The aim is a mean nearest-neighbour distance of 2.376 Å for P2Se3 (C2/m), within 0.009 Å. The share of Se replaced by S required is searched for with PBE+D3(BJ) in the unnamed code. Calculations are available for 0, 16.7, 66.7, 83.3 and 100 % only.

The search is started at 83.3 %, which gives 2.235 Å.

This is too low, and the direction of the required change is not known from one run, so a second run is made at 66.7 %. It gives 2.261 Å.

Since the last step fell short, the setting is moved further in the same direction, to 16.7 %. This yields 2.356 Å.

Linear estimation from the last two results gives about 6 %. At 0 %, the nearest setting available, 2.378 Å is obtained.

With 2.378 Å at 0 %, the target is reached, and the search is completed after four runs.